PET-MAD-S 1.6 calculations with UPET locate the biaxial strain in the (11-20) plane giving GeSn2Te3 (P-3m1) a density of 6.418 g/cm³ (tolerance 0.020 g/cm³). The accessible settings are restricted to -2, -1, 0, +1 and +2 %.

At 0 %, the result is 6.284 g/cm³. Because stretching a crystal usually lowers its density, a value that is too low points to -1 %. It gives 6.367 g/cm³. The linear estimate is about -1.6 %. Its nearest available setting, -2 %, returns 6.453 g/cm³. Settings -2 % and -1 % are neighbours whose results enclose the target of 6.418 g/cm³. Neither is within tolerance, so no setting qualifies. The closest result, 6.453 g/cm³, comes from -2 %. A linear estimate places the target at about -1.6 %.